The question was at which biaxial strain in the (110) plane the strain normal to the plane of Cu2ZnSnSe4 (I-42m) reached 1.524 %, within 0.100 %. We answered it with HISS calculations in the unnamed code. The answer had to come from runs at -2, -1, +1 and +2 %. Those were the only settings allowed.

The first run was at -1 %. It gave 0.730 %. A crystal that is stretched in a plane usually gets thinner across it. The value so far was too low, so this fixed the side to search. We ran -2 % and obtained 1.496 %. That met the tolerance. The search was over after two runs.